### Identifying a crystal with a chosen band gap among crystals that contain oxygen

The band gap is to be calculated, candidate by candidate, for 11 crystals that contain oxygen until one matches 1.633 eV within 0.100 eV. All runs use PBE in VASP. These calculations start from structures relaxed with r2SCAN. Known values of mean atomic mass for the candidates are as follows.

| candidate | mean atomic mass (u) |
|---|---|
| ZrHfSi2O8 (C2/m) | 37.8 |
| La3NbO7 (Cmcm) | 56.5 |
| Zr3O (P6_322) | 72.4 |
| Hf2WMoO10 (Cm) | 56.9 |
| Ba3Ti2SnO9 (Cmm2) | 51.4 |
| ScAlO3 (R3c) | 24.0 |
| Zr3GeO8 (Pmmm) | 39.5 |
| Mg6ZnO7 (R-3m) | 23.1 |
| YTaO4 (P-4m2) | 55.6 |
| In2CdSiO6 (P-6m2) | 46.6 |
| La2O3 (P6/mmm) | 65.2 |

Among crystals that contain oxygen, previous calculations indicate that those with a higher mean atomic mass tend to have a smaller band gap. The search uses this trend. First, YTaO4 is calculated, yielding 2.417 eV. To lower the result, the search moves to a higher mean atomic mass with La2O3 (65.2 u), which gives 1.583 eV. With the target of 1.633 eV met, this crystal is the one sought, found after two runs.